This search looks for the pressure at which the mean nearest-neighbour distance of FeCoAgPb (F-43m) comes to 2.757 Å, within 0.004 Å. Each run uses PBE in GPAW. Only the values 0, 3, 6 and 12 GPa can be sampled in the calculations.

The search begins at 0 GPa, which gives 2.787 Å. The last value was too high. It is known that pressure usually brings the atoms closer together. This points to 6 GPa as the next setting. The run gave 2.736 Å. A straight line through the last two runs reaches the target at about 3.5 GPa. The nearest available setting is 3 GPa, which gives 2.759 Å. This result lies close enough to the target of 2.757 Å. The search stops after three runs.